**On the pressure required for a prescribed Drude plasma energy of Ir (fcc)**

For Ir (fcc), the pressure is sought at which the Drude plasma energy comes to 10.73 eV, with a tolerance of 0.01 eV. The runs are PBE calculations performed in FLEUR MaX-R8.1. All values refer to crystal structures that had been relaxed with PBEsol in an earlier step. Runs can be performed at 0, 2.5, 5 and 10 GPa and at no other settings.

The initial run is made at 10 GPa and yields 10.98 eV. The search began at an extreme of the available settings. The value obtained there was too high, which leaves only settings on one side. Of these, 2.5 GPa is taken next and gives 10.80 eV. A straight line through the last two runs reaches the target at about -0.4 GPa. The nearest available setting, 0 GPa, gives 10.73 eV. The result is within the tolerance, so the search is complete after three runs.